V2AlC (P6_3/mmc): volume per atom as controlled by biaxial strain in the plane normal to [001]

Target: a volume per atom of 11.7 Å³ ± 0.1 Å³ for V2AlC (P6_3/mmc). The setting varied is biaxial strain in the plane normal to [001], and each run is a PBE calculation in the unnamed plane-wave code. The available settings are limited to -2.15, 0, +1.41 and +2.09 %.

Starting at 0 %, the value obtained is 12.0 Å³.

The current value is too high, and stretching a crystal usually gives it more volume. The search therefore continued with -2.15 %, which produced 11.7 Å³. The result falls within the tolerance, which completes the search.